**Search over strain along [001] under uniaxial stress for a target mean nearest-neighbour distance in BaBiO3 (C2/m)**

The task is to find the strain along [001] under uniaxial stress at which the mean nearest-neighbour distance of BaBiO3 (C2/m) reaches 2.2726 Å, within 0.0010 Å, using LDA calculations in SIESTA 5.4.2. The available settings were limited to 0, +1.5, +3 and +4.5 %.

At 0 %, the first run yields 2.2664 Å. The value so far is too low. Since stretching a crystal usually moves its atoms apart, the next setting is +3 %, which gives 2.2790 Å.

The last two runs, joined by a straight line, point to about +1.5 %. The run is made at +1.5 %, the nearest available setting, with a result of 2.2730 Å. Here the target of 2.2726 Å is met within the tolerance, after three runs in total.